The aim was to find the pressure at which the lattice parameter c of CoIrRu (P3m1) reached 6.2466 Å, within 0.0040 Å. Each run was a PBEsol calculation in the unnamed code. The settings open to the runs were limited to 0, 3, 6 and 12 GPa.

The search began at 0 GPa, which gave 6.3263 Å. At this point the result was too high. It is known that pressure usually shortens the lattice parameters, so the search moved to 3 GPa. This gave 6.3043 Å. The straight line through the two latest points met the target at about 10.9 GPa. At 12 GPa, the nearest available setting, the result was 6.2445 Å. The result matched the target of 6.2466 Å within the tolerance, and no further runs were made.